Biaxial strain in the (001) plane and the density of AlGa2InPN3 (Pm)

At which biaxial strain in the (001) plane does the density of AlGa2InPN3 (Pm) reach 5.349 g/cm³, within 0.010 g/cm³? r2SCAN calculations in the unnamed code answer this. The entries for this crystal cover -3, -2, -1 and 0 % and no other settings.

A first calculation at −3 % yields 5.373 g/cm³. The last result is too high. As stretching a crystal usually lowers its density, the next candidate is −2 %, whose run gives 5.309 g/cm³. The target of 5.349 g/cm³ lies between the results for −3 % and −2 %, which are neighbouring settings, but neither result is within the tolerance. The closest is −3 %, with 5.373 g/cm³. A straight line between the two results reaches the target at about −2.6 %.